**AlGa2In3N6 (Cm): matching a target uniaxial stress through the strain along [001] under uniaxial stress**

The task was to find the strain along [001] under uniaxial stress that brought the uniaxial stress of AlGa2In3N6 (Cm) to 0.8 GPa, within 0.2 GPa. Each run was a PBE calculation done in VASP. We restricted ourselves to -1, -0.5, +0.5 and +1 %, because no calculations could be carried out at any other setting.

We started at -1 % and got -1.9 GPa. At this point the value was too low. We knew that more stretching needs more tensile stress, so we chose +0.5 % as the next setting, on the side that this pointed to. It gave 0.8 GPa. The value lay within the tolerance, and the search was complete after two runs.